### On the strain along [001] under uniaxial stress required for a chosen volume per atom in W2TeO9 (Cmmm)

This search looks for the strain along [001] under uniaxial stress at which the volume per atom of W2TeO9 (Cmmm) equals 14.619 Å³, with a tolerance of 0.030 Å³. The calculations are done with PBEsol in VASP 6.6.1. Results can be obtained at -3.6, -2.4, -1.2 and 0 %, but not at intermediate settings.

The first run, at 0 %, gives 14.872 Å³. It is established that stretching a crystal usually gives it more volume. With the value so far too high, the search continues at −1.2 %. The result is 14.712 Å³. The last two runs, joined by a straight line, meet the target near −1.9 %. Of the available settings, −2.4 % is closest. It gives 14.554 Å³. The results for −2.4 % and −1.2 %, two neighbouring settings, enclose the target of 14.619 Å³, yet neither is within the tolerance. No setting is found. The best available is −2.4 %, with 14.554 Å³. Linear interpolation between the two suggests about −1.9 %.